# Screening crystals of four elements for a given volume per atom

Among 12 crystals of four elements, we look for one with a volume per atom of 10.03 Å³, within 0.70 Å³. Each candidate is calculated in turn with PET-MAD-S 1.6 in UPET 0.3.1. The table below gives the known mean atomic mass of every candidate.

```
candidate    structure  mean atomic mass (u)
Ti2NbMoC4         P2/m                    42
Ti6V3WSi6         P312                    50
HfTaSiC            R3m                   100
Cd3PbTe2Se2        R3m                   120
Al2GaBP4          P3m1                    32
KAs4BrO6        P6/mmm                    43
AlIn2SbAs2       I-4m2                    88
YAlGa2N4           R3m                    39
VW3Si6Ge2           Cm                    76
TlCuSeS            P-4                    95
Al2W2BC           Amm2                    74
Ba2Ag2BiP        P-6m2                   122
```

Previous work on crystals of four elements shows that their mean atomic masses and volumes per atom mostly increase together, which guides the selection.

The calculation for KAs4BrO6, the first candidate, gives 18.10 Å³. This is too high, so a crystal with a lower mean atomic mass is next: YAlGa2N4, with 39 u. It gives 10.36 Å³. With a value this close to the target of 10.03 Å³, this crystal is the answer, found after two runs.